Target: a pressure of -6.23 GPa for BaTiO3 (cubic perovskite), within 0.50 GPa. The setting varied is isotropic strain, and each run uses PBE in the unnamed plane-wave code. The choice of setting is confined to +0.6, +1.2, +1.8, +2.4 and +3 %.

The search starts at +1.2 %, which gives -5.38 GPa.

The value so far is too high. Since compressing the lattice raises the pressure, the next setting is +2.4 %, which gives -9.87 GPa.

The results at +1.2 % and +2.4 % lie either side of the target, so +1.8 % comes next. It returns -7.73 GPa.

The target of -6.23 GPa sits between the results for +1.2 % and +1.8 %, two neighbouring settings, and neither is close enough. +1.2 % gives the nearer value, -5.38 GPa. A linear fit between the two suggests about +1.42 %.